Which of 10 sheets that contain indium has a minimum direct gap of 0.84 eV, within 0.02 eV? The minimum direct gap is calculated for one candidate at a time, with PBE+D3(BJ) in GPAW.

Earlier calculations provide the mean nearest-neighbour distance of every candidate. The values are shown below.

```
candidate,form,mean nearest-neighbour distance (Å)
GaInTe2,"turned 180°, Te over Te",2.69
Ga5InTe6,single layer,2.59
In2SeS,"turned 180°, Se over In",2.59
ScInS3,single layer,2.51
In2Sb2Te3Se3,single layer,2.82
Ga4In2Se3S3,single layer,2.43
Ga2In4TeSe5,2 layers,2.60
InSb3Te6,2 layers,2.98
InTe,"turned 180°, Te over a hollow",2.82
In8Se5S3,2 layers,2.59
```

For sheets that contain indium, earlier results indicate that the minimum direct gap mostly falls as the mean nearest-neighbour distance rises. Candidates were therefore chosen on this basis. The first candidate is Ga2In4TeSe5, and its minimum direct gap comes out as 0.97 eV. Since the value is too high, a candidate with a larger mean nearest-neighbour distance is chosen. In2Sb2Te3Se3 (2.82 Å) gives 0.85 eV. The target of 0.84 eV is matched within the tolerance by this crystal, and the search was closed after two runs.